Crystals that contain aluminium screened for maximum zone-centre phonon frequency without LO shift

We calculate the maximum zone-centre phonon frequency without LO shift of 10 crystals that contain aluminium one after the other with r2SCAN in the unnamed code, until a value lies within 20 cm⁻¹ of 377 cm⁻¹. Earlier calculations already provide the mean nearest-neighbour distance for each candidate. These values are:

```json
[
  {"candidate": "Sc2AlCo (P4/mmm)", "mean nearest-neighbour distance (Å)": 2.7925},
  {"candidate": "AlInSbP (P3m1)", "mean nearest-neighbour distance (Å)": 2.5636},
  {"candidate": "LuYAl2O6 (Imm2)", "mean nearest-neighbour distance (Å)": 1.9486},
  {"candidate": "AlGa3InAs5 (R3m)", "mean nearest-neighbour distance (Å)": 2.4683},
  {"candidate": "ScZnAlO4 (R3m)", "mean nearest-neighbour distance (Å)": 1.9258},
  {"candidate": "Cs2AlAgCl6 (Fm-3m)", "mean nearest-neighbour distance (Å)": 2.6482},
  {"candidate": "Al3B2AsP4 (R3m)", "mean nearest-neighbour distance (Å)": 2.1686},
  {"candidate": "AlGaCu2S4 (I-42m)", "mean nearest-neighbour distance (Å)": 2.2816},
  {"candidate": "Al5InAs6 (P31m)", "mean nearest-neighbour distance (Å)": 2.4686},
  {"candidate": "AlGa2InSb4 (P3m1)", "mean nearest-neighbour distance (Å)": 2.6845}
]
```

Within crystals that contain aluminium, earlier results link a larger mean nearest-neighbour distance to a lower maximum zone-centre phonon frequency without LO shift in most cases. Candidates are chosen with this in mind.

The first candidate is ScZnAlO4, with a maximum zone-centre phonon frequency without LO shift of 711 cm⁻¹. Since the value is above the target, the next candidate has a larger mean nearest-neighbour distance: Al5InAs6 at 2.4686 Å, giving 362 cm⁻¹. The search therefore ends: this is the crystal sought.